Which of 8 sheets that contain indium has a band gap of 1.23 eV, within 0.02 eV? We calculate the band gap with r2SCAN+D4 in the unnamed plane-wave code, one candidate at a time.

The following table gives, for every candidate, the mean nearest-neighbour distance known from earlier calculations.

```
candidate                      form  mean nearest-neighbour distance (Å)
Al4In2TeSe3S2          single layer                                2.426
GaInTe2        parallel, Te over Ga                                2.685
GaInSe2                    2 layers                                2.556
In6TeSe3S2             single layer                                2.615
Ga3InSe4                   2 layers                                2.474
Al5InTeSe3S2           single layer                                2.421
AlIn3Se4                   4 layers                                2.543
InS                        5 layers                                2.548
```

The choice of the next candidate follows a trend seen in earlier results for sheets that contain indium: a larger mean nearest-neighbour distance mostly comes with a smaller band gap. We begin with In6TeSe3S2, which gives 2.02 eV. Too high a value calls for a larger mean nearest-neighbour distance. With 2.685 Å, GaInTe2 fits, and its calculation yields 1.22 eV. This is the crystal the search looks for, and the search ends after two runs.